The question here is at which biaxial strain in the (110) plane the mean nearest-neighbour distance of GaN (rock salt) reaches 2.094 Å, within 0.002 Å. We answer it with r2SCAN calculations in the unnamed code. The available settings are limited to -1.5, -0.75, 0, +0.75 and +1.5 %.

At +1.5 %, the first calculation yields 2.118 Å. Our current value is too high, and stretching a crystal usually moves its atoms apart. The search therefore moves to 0 %, which gives 2.108 Å.

The last two runs, joined by a straight line, put the target at roughly -2.10 %. At -1.5 %, the closest setting to that, the result is 2.077 Å. Drawing a straight line through the last two results, we expect the target near -0.68 %. We take the closest available setting, -0.75 %, and get 2.093 Å. That is within the tolerance, so the search ends here.